Calculations with PBEsol in the unnamed plane-wave code serve to find the pressure at which the lattice parameter b of Sc4S3O3 (P2/m) equals 3.267 Å within 0.006 Å. Calculations are available only at 0, 4, 8, 12 and 16 GPa.

Starting at 0 GPa, the result is 3.315 Å. The value so far is too high. Since pressure usually shortens the lattice parameters, the next setting is 4 GPa, which gives 3.289 Å.

Drawn through the last two runs, a straight line meets the target at about 7.4 GPa. The next run is at 8 GPa, the nearest setting, and gives 3.267 Å. This lies within the tolerance, and the search ends after three runs.